Out of 9 crystals that contain potassium, which one comes to a maximum zone-centre phonon frequency without LO shift of 307.81 cm⁻¹, within 6.00 cm⁻¹? We check the candidates one after another with PET-MAD-S 1.6 in UPET. Earlier calculations already give the volume per atom of each candidate, as listed below.

| candidate | volume per atom (Å³) |
|---|---|
| K2CuBiBr6 (Fm-3m) | 32.53 |
| K2O (rutile) | 25.49 |
| KF (rock salt) | 18.83 |
| K2AgWI6 (Fm-3m) | 37.90 |
| K2InAs (P6_3/mmc) | 32.12 |
| K4Cd2CS2 (P4/mmm) | 26.86 |
| KTlTe (Pnma) | 37.93 |
| K2Ga3Cd3 (R3m) | 24.81 |
| KAgF2 (P-3m1) | 16.65 |

Past results for crystals that contain potassium point the way, since a larger volume per atom in these crystals has mostly come with a lower maximum zone-centre phonon frequency without LO shift.

The first candidate is K2O, with a maximum zone-centre phonon frequency without LO shift of 276.77 cm⁻¹.

That is too low, so the next pick has a smaller volume per atom: KF, at 18.83 Å³. It gives 202.74 cm⁻¹.

The result for KF moved away from the target, against the rule of thumb, so the volume per atom is not all that counts. The search goes on. Since the value falls short, we look for a smaller volume per atom and choose KAgF2, with 16.65 Å³. Its result is 305.70 cm⁻¹.

That settles it: this crystal is the one we were after.